The question is which pressure gives Zr2HfTiO8 (P-42m) a volume per atom of 10.88 Å³, within 0.02 Å³. It was answered by calculations with PBE+U in VASP. Calculations are available only at the following settings: 0, 2.5, 5, 7.5 and 10 GPa.

The search begins at 0 GPa, which gives 11.07 Å³. The value so far is too high. Since pressure lowers the volume per atom, the next setting to try is 2.5 GPa, which gives 10.95 Å³. A straight-line estimate through the last two runs lands at about 4.0 GPa. Since 5 GPa is the nearest available setting, that was run next, giving 10.83 Å³. Here the available settings are simply too coarse. The target of 10.88 Å³ falls between neighbouring settings 2.5 GPa and 5 GPa, and neither result is within the tolerance. Interpolating in a straight line gives about 4.0 GPa. The closest actual result is 10.83 Å³, for 5 GPa.